We determine the uniaxial strain along x at which the volume per atom of ZrSe2 (CdI2 type) reaches 23.38 Å³ within 0.05 Å³, using PBEsol calculations in the unnamed plane-wave code. Calculations are available only at the following settings: -0.77, -0.69, 0 and +3.5 %.

The search starts at 0 %, giving 22.59 Å³.

The current value is too low. Since stretching a crystal usually gives it more volume, the next run uses +3.5 % and gives 23.38 Å³.

As this is within tolerance of the target value, no further runs are needed.